# Tuning the mean nearest-neighbour distance of CaF2 (fluorite) by share of Ca replaced by Sr

At which share of Ca replaced by Sr does the mean nearest-neighbour distance of CaF2 (fluorite) reach 2.42 Å, within 0.01 Å? This is determined by calculations with PET-OMAD-S in UPET. The available settings are limited to 0, 25, 50, 75 and 100 %.

Run 1, at 25 %: 2.37 Å. Result too low. A second setting, 75 %, is tested to fix the direction. It gives 2.42 Å. The value is within the tolerance, and the search was stopped here, after two runs.